## A chosen density for Ga3AsPN (P3m1), reached by varying the biaxial strain in the (11-20) plane

At which biaxial strain in the (11-20) plane does the density of Ga3AsPN (P3m1) reach 5.15 g/cm³, within 0.01 g/cm³? Calculations with PBEsol in CP2K should answer this. Keep in mind that runs are restricted to -2.4, -1.2, 0 and +1.2 %.

The search begins at 0 %, with a result of 5.00 g/cm³. The value so far is too low. Since stretching a crystal usually lowers its density, the next setting to try is -1.2 %. It gives 5.08 g/cm³. Drawing a straight line through the last two results gives roughly -2.3 %. The nearest setting we can use is -2.4 %, and it gives 5.15 g/cm³. Close enough to the target of 5.15 g/cm³. The search ends after three runs.